Which of 13 crystals that contain oxygen has a volume per atom of 13.32 Å³, within 0.50 Å³? To find out, we calculate the volume per atom with r2SCAN+rVV10 in VASP for one candidate after another.

The table below gives the mean atomic mass of every candidate, which is known beforehand.

```
candidate   structure  mean atomic mass (u)
NaCrO2           C2/m                    27
Sr2NiMoO6       Fm-3m                    43
GeSn3O4            Cm                    62
LiInO          P4/mmm                    46
Sr2SO          P4/mmm                    56
SrLi2Ta2O7     I4/mmm                    48
LiNbO3           P4mm                    30
Li3NbO4         I-43m                    22
LiGaO2       I4_1/amd                    27
NbFePb2O6      P4/mmm                    66
InCu7O4          P2/m                    52
CrMoO6           Amm2                    30
CsReO4       I4_1/amd                    64
```

Among crystals that contain oxygen, a higher mean atomic mass has mostly gone with a larger volume per atom in earlier results. We use this to pick the next candidate.

We start with LiGaO2. Its volume per atom is 8.59 Å³.

The value lies below the target. The next candidate, LiInO, has a higher mean atomic mass of 46 u and yields 13.15 Å³.

That matches the target of 13.32 Å³, so this crystal is the one sought.